Looking through crystals of two elements for a wanted effective hole mass

Search over 9 crystals of two elements for an effective hole mass of 0.237 mₑ, to within 0.040 mₑ. Calculations: r2SCAN in VASP 6.6.1, one crystal at a time.

From previous calculations, the minimum direct gap of each candidate is as follows.

| candidate | structure | minimum direct gap (eV) |
|---|---|---|
| Y2O3 | P2_1/m | 3.3 |
| GaN | zinc blende | 2.1 |
| GeTe2 | P4_12_12 | 1.2 |
| BN | zinc blende | 9.5 |
| Zn3P2 | Ia-3 | 0.6 |
| Au3N | ReO3 type | 1.5 |
| CdF2 | fluorite | 4.2 |
| AgBr | rock salt | 3.2 |
| InS | Pnnm | 2.2 |

For crystals of two elements, a larger minimum direct gap has mostly gone with a larger effective hole mass in earlier results. This guides the choice here. The first crystal calculated is InS, giving 0.555 mₑ. Since the last result is too high, tried GeTe2 (a smaller minimum direct gap, 1.2 eV) and got 0.388 mₑ. Too high, so next a crystal with a smaller minimum direct gap: Zn3P2 (minimum direct gap 0.6 eV), which gives 0.236 mₑ. This crystal meets the target of 0.237 mₑ. Search ended after three runs.